### The biaxial strain in the (0001) plane at which BiSb3Se6 (R3m) reaches a chosen volume per atom

We look for the biaxial strain in the (0001) plane that brings the volume per atom of BiSb3Se6 (R3m) to 26.68 Å³, allowing a deviation of 0.06 Å³. The runs are PBE+D3(BJ) calculations carried out in VASP 6.6.1. Here the available settings are -4.5, -3, -1.5 and 0 %, and results exist for no others.

Starting at -4.5 %, the result is 25.52 Å³. As the value we have is too low, we use the fact that stretching a crystal usually gives it more volume to decide where to go next. This points to -3 %, for which the calculation gives 25.93 Å³.

On a straight line through the last two points, the target lies at about -0.3 %. The closest setting we can use is 0 %, and there the result is 26.71 Å³. That is close enough to the target, and the search is complete after three runs.